The biaxial strain in the (0001) plane at which the band gap of SrTiO3 (P6_3/mmc) reaches 1.59 eV, within 0.01 eV, is sought by calculations with LDA in VASP. Relaxation of the structures had been carried out beforehand with PBEsol. No settings other than 0, +1.2, +2.4 and +3.6 % were considered in the runs.

The first calculation, at 0 %, results in 1.72 eV. A value that is too high was obtained in the first run, which used the extreme setting. Only one side is therefore left, and +2.4 % is run next, giving 1.59 eV. This is within the tolerance, and the search is ended.